**Finding a crystal with a given electron affinity among films with (110) faces**

We look for a crystal among 9 films with (110) faces whose electron affinity is 4.66 eV, to within 0.05 eV. Candidates are calculated one by one with PBEsol in GPAW 26.7.0 with local orbitals. The band gap of each candidate is known from earlier calculations and is listed below.

```
candidate     crystal structure                     film  band gap (eV)
Hg2TeSe(110)                  –   9 Å, Te at the surface          0.501
GaSb(110)           zinc blende                    4.3 Å          0.999
ZnS(110)                      –   10 Å, S at the surface          2.429
LiGaS2(110)              Pna2_1                   10.1 Å          1.717
In2TeS(110)              Pmn2_1                    7.8 Å          0.760
SnPbTe2(110)                  –  10 Å, Sn at the surface          0.291
AgCl(110)             rock salt                   21.2 Å          0.755
Cd2SeS(110)              P4/mmm                    5.5 Å          0.697
Si(110)                 diamond          7.7 Å, H-capped          1.179
```

Among films with (110) faces, a larger band gap has mostly gone with a smaller electron affinity in earlier results. We use this to pick the next candidate. The first candidate is Cd2SeS(110), whose electron affinity comes out at 4.72 eV. The value is too high, which points to a larger band gap. The next choice, AgCl(110) at 0.755 eV, yields 4.67 eV. That matches the target of 4.66 eV, so this crystal is the one sought.